## Finding the pressure that gives Ru (hcp) a target lattice parameter a

The task is to find the pressure at which Ru (hcp) has a lattice parameter a of 2.6697 Å, to within 0.0020 Å. The calculations use PET-OMAD-S in UPET 0.3.1. Keep in mind that runs are possible only at 0, 4, 8, 12 and 16 GPa.

The first run, at 0 GPa, gives 2.6912 Å. The current value is too high, and since pressure usually shortens the lattice parameters, we choose 8 GPa for the next run. It yields 2.6689 Å. This is close enough to 2.6697 Å, so the search is complete after two runs.